Goal: find among 13 oxygen-doped crystals that contain nitrogen one with a substitution energy of −3.0 eV within 0.1 eV. Candidates are calculated one after another using PBE in VASP 6.6.1.

Table of distances to the site's neighbours, one per candidate, from earlier calculations:

| candidate | crystal structure | defect | mean distance to neighbours (Å) |
|---|---|---|---|
| Nb4N3 | I4/mmm | O-doped, cell of 35 atoms | 2.2689 |
| InN | wurtzite | O-doped, cell of 36 atoms | 2.2621 |
| Hf3TiN4 | Pm-3m | O-doped, cell of 32 atoms | 2.3600 |
| Sc2InN3 | I4/mmm | O-doped, cell of 30 atoms | 2.3545 |
| Si2GeN4 | Pm | O-doped, cell of 28 atoms | 1.8736 |
| In3AsPN | P3m1 | O-doped, cell of 24 atoms | 2.5705 |
| Sn3N4 | P6_3/m | O-doped, cell of 28 atoms | 2.1578 |
| BN | wurtzite | O-doped, cell of 36 atoms | 1.6784 |
| AlB2N3 | Imm2 | O-doped, cell of 30 atoms | 1.7426 |
| Al4PN3 | Pm | O-doped, +1.5% biaxial strain in the (001) plane, cell of 32 atoms | 2.0463 |
| TaMoN | P4/nmm | O-doped, cell of 24 atoms | 2.2759 |
| Sc5InN6 | Cmmm | O-doped, cell of 24 atoms | 2.3257 |
| Zr6CN3 | R3 | O-doped, cell of 30 atoms | 2.3269 |

Among oxygen-doped crystals that contain nitrogen, a larger distance to the site's neighbours mostly goes with a lower substitution energy. This is known from earlier results. The search uses it to pick candidates.

First: O-doped Si2GeN4. Result: 0.0 eV.

The value is too high, so the search moves to a larger distance to the site's neighbours. O-doped Sc2InN3 has 2.3545 Å, and its result is −2.5 eV.

Linear estimate from the last two results: distance to the site's neighbours of about 2.4507 Å. Nearest remaining candidate: O-doped Hf3TiN4, 2.3600 Å. Result: −1.4 eV.

Unexpected: O-doped Hf3TiN4 ends up further from the target. The distance to the site's neighbours is not the whole story. The search continues. With the result too high, the search turns to a larger distance to the site's neighbours. O-doped In3AsPN, with 2.5705 Å, gives −3.0 eV.

This is the crystal that was looked for. The search ends here.